Which of 11 crystals that contain niobium has a density of states near the Fermi level of 1.20 states/eV per atom, within 0.04 states/eV per atom, is determined by calculating the density of states near the Fermi level of one candidate at a time with PBEsol in VASP.

Earlier calculations give the following values of mean nearest-neighbour distance for the candidates.

\begin{tabular}{lr}
\hline
candidate & mean nearest-neighbour distance (Å) \\
\hline
NbGa2Ru (I-4m2) & 2.7373 \\
Zr2NbCN2 (I4mm) & 2.2288 \\
HfNb2NiSi4 (Pm) & 2.4211 \\
ZrNbH4 (R-3m) & 1.9711 \\
Ta3Nb3Pb2 (Pmm2) & 2.7031 \\
Ta3Nb3Ga4 (Amm2) & 2.5574 \\
Nb2GaC (R-3m) & 2.3311 \\
Zr2HfNb2C2N3 (Imm2) & 2.2268 \\
ScNbSi4 (F222) & 2.5887 \\
ZrNb2 (I4/mmm) & 2.8351 \\
NbFeCo3Cu3 (P-4m2) & 2.4965 \\
\hline
\end{tabular}

Within crystals that contain niobium, earlier results associate a larger mean nearest-neighbour distance mostly with a higher density of states near the Fermi level, which guides the choice.

1. Starting with Zr2HfNb2C2N3, the calculated density of states near the Fermi level is 0.32 states/eV per atom.
2. With the value too low, the next choice is ZrNb2, whose mean nearest-neighbour distance of 2.8351 Å is larger. The calculation gives 1.48 states/eV per atom.
3. A straight line through the last two results places the target at a mean nearest-neighbour distance of about 2.6883 Å. Of the remaining candidates, Ta3Nb3Pb2 comes closest, at 2.7031 Å, and gives 1.20 states/eV per atom.

The result agrees with the target of 1.20 states/eV per atom within the tolerance, and this crystal is therefore the one that was sought.